Tuning the mean nearest-neighbour distance of CaO (rock salt) by biaxial strain in the (001) plane

The aim was to find the biaxial strain in the (001) plane at which the mean nearest-neighbour distance of CaO (rock salt) reached 2.3595 Å, within 0.0020 Å. This was done with PET-MAD-S 1.6 calculations in UPET. Runs could be performed only at 0, +1.2, +2.4 and +3.6 %.

At 0 %, the first run gave 2.3993 Å. At the outermost setting the value was too high. This left the settings on one side only, and of these +2.4 % was taken next. It gave 2.3728 Å. A linear estimate from the last two runs put the target at about +3.6 %, so the next run was made at the nearest available setting, +3.6 %. It gave 2.3607 Å. This met the target within the tolerance, which concluded the search.

For reference, the runs were gathered in the following table in chronological order.

| strain (%) | mean nearest-neighbour distance (Å) |
|---|---|
| 0 | 2.3993 |
| 2.4 | 2.3728 |
| 3.6 | 2.3607 |